Using HSE06 in the unnamed plane-wave code, we calculate the volume per atom of 10 crystals that contain cobalt one by one until a value of 18.9 Å³, within 0.2 Å³, is found.

Each candidate's mean atomic mass is available beforehand and is shown below.

| candidate | mean atomic mass (u) |
|---|---|
| Ta2Co (I4/mcm) | 140.28 |
| Al2CoNi (Heusler) | 42.90 |
| Al4CoNi2Rh (Pmmm) | 48.39 |
| Co3Si (P6_3/mmc) | 51.22 |
| Co2As2O7 (C2/m) | 34.52 |
| SrCoGe2O6 (C2/c) | 38.78 |
| CoMo (Pmma) | 77.44 |
| ZrTaCo4Si4 (Cmmm) | 62.02 |
| Nb6CoRh (Pm-3) | 89.91 |
| CoSnPb (Ima2) | 128.28 |

For crystals that contain cobalt, earlier results indicate that the volume per atom is mostly larger when the mean atomic mass is higher. The search makes use of this.

1. The search begins with Co2As2O7. Its volume per atom is 12.0 Å³.
2. With the result below the target, we continue with CoSnPb, whose mean atomic mass is higher at 128.28 u. It gives 19.0 Å³.

The search thus ends with this crystal, which meets the target within the tolerance.